## Finding a crystal with a chosen density among crystals that contain sulfur

The question in this section is which of 11 crystals that contain sulfur has a density of 3.82 g/cm³, to within 0.08 g/cm³. The density was calculated one candidate at a time with vdW-DF3-opt1 in Quantum ESPRESSO 7.5.

The mean atomic mass was already available for all the candidates and is listed below.

| candidate | structure | mean atomic mass (u) |
|---|---|---|
| InCd2CuS4 | I-42m | 66.43 |
| LaS | rock salt | 85.48 |
| KNbS3 | Amm2 | 45.64 |
| ZrS3 | P2_1/m | 46.85 |
| Zr2TeSeS2 | P2/m | 75.52 |
| YS | rock salt | 60.48 |
| AgGaS2 | R3m | 60.43 |
| Cd2HgS3 | P3m1 | 86.93 |
| Al2TeSeS | Cc | 58.52 |
| SnS2 | CdI2 type | 60.94 |
| Sb2S3 | P-3m1 | 67.94 |

For crystals that contain sulfur, earlier results suggest that a higher mean atomic mass usually goes with a higher density. This trend helped to decide which candidate to try next.

The search started with SnS2, giving a density of 4.46 g/cm³. The value is above the target, so the next candidate has a lower mean atomic mass. This is ZrS3 (46.85 u), which gives 3.81 g/cm³. As this falls within the tolerance, this crystal is the one sought, and no further crystals were examined.